## Selecting a crystal from crystals of space group R3 by its minimum direct gap

Which of 11 crystals of space group R3 has a minimum direct gap of 4.82 eV, within 0.30 eV? To answer this, the minimum direct gap was calculated one candidate at a time using GLLB-SC in GPAW. Before these calculations, the structures of the crystals had been relaxed with a different method, LDA. Since the mean atomic mass is already available for every candidate, it is given in the following table.

```
candidate  mean atomic mass (u)
Li2NbBiO6                 41.18
Mg2TiGeO6                 26.51
ScAl5N6                   21.99
Hf3Si3N8                  52.27
Mg2SiGeO6                 24.53
Sc3GaO6                   30.06
Cd6TeSe5                  99.74
Zn6TeSe5                  76.23
Fe3RuC4                   39.58
Li2TaNbO6                 38.37
Ga3InO6                   42.00
```

For crystals of space group R3, earlier results indicate that a higher mean atomic mass usually goes together with a smaller minimum direct gap. This helped in deciding which candidate to try.

The first candidate is ScAl5N6, whose minimum direct gap comes out as 6.41 eV.

As this is too high, a crystal with a higher mean atomic mass was needed, so Li2TaNbO6 (mean atomic mass of 38.37 u) came next and gave 6.79 eV.

Against the rule of thumb, Li2TaNbO6 moved the result further from the target, which shows that the mean atomic mass alone does not decide the outcome, and the search goes on. Because the last result is too high, Hf3Si3N8 was taken next, as its mean atomic mass of 52.27 u is higher, and the calculation gives 4.96 eV.

As this falls within the allowed deviation from 4.82 eV, this crystal is the one that was sought, and the search stopped here.